The aim is to find the biaxial strain in the (100) plane that brings the volume per atom of VPt2 (Immm) to 14.771 Å³ within 0.040 Å³, using r2SCAN calculations performed in GPAW. The available runs are restricted to the settings -1.2, 0, +1.2 and +2.4 %.

A first calculation at 0 % gives 14.526 Å³. As the current value is too low and stretching a crystal usually gives it more volume, the search moves to +2.4 %. The result there is 15.031 Å³. The last two results, joined by a straight line, reach the target at roughly +1.2 %. At +1.2 %, the nearest available setting, the result is 14.770 Å³. With this result the target of 14.771 Å³ is met within the tolerance, and the search ends.